### Target formation energy among crystals of three elements

Among 13 crystals of three elements, we search for one with a formation energy of -2.205 eV/atom, within 0.100 eV/atom. Candidates are calculated one at a time with MACE-MPA-0+D3(BJ) in MACE. Known values of the mean atomic mass for the candidates:

```
candidate  structure  mean atomic mass (u)
Zn3SO2        Cmc2_1                 43.37
W4MoS10           Cm                 76.79
AlCuBr4         C2/m                 68.36
YbMg2Sb2       P-3m1                 93.04
ScInO3        I4/mcm                 41.55
HfTiO4      I4_1/amd                 48.39
MgZnO2         P-3m1                 30.42
In4Se3S           Cm                 91.03
Bi2Te2S          R3m                141.04
In4Se3S           Pm                 91.03
HfSiO4         F-43m                 45.10
Ga2AsP           R3m                 61.34
Si3GeO8         P312                 23.74
```

For crystals of three elements, earlier results show mean atomic masses and formation energies rising together in most cases, and the choice of candidates follows this.

The first candidate is In4Se3S (Pm), with a formation energy of -0.524 eV/atom. This is too high, so a crystal with a lower mean atomic mass is next: Zn3SO2, at 43.37 u. It gives -1.295 eV/atom. The result is too high. Next is Si3GeO8, whose mean atomic mass is lower (23.74 u), giving -2.671 eV/atom. A linear estimate from the last two results gives a mean atomic mass of about 30.39 u. The closest remaining candidate, MgZnO2 at 30.42 u, yields -2.226 eV/atom. The result is within tolerance, and the search ends with this crystal after four runs.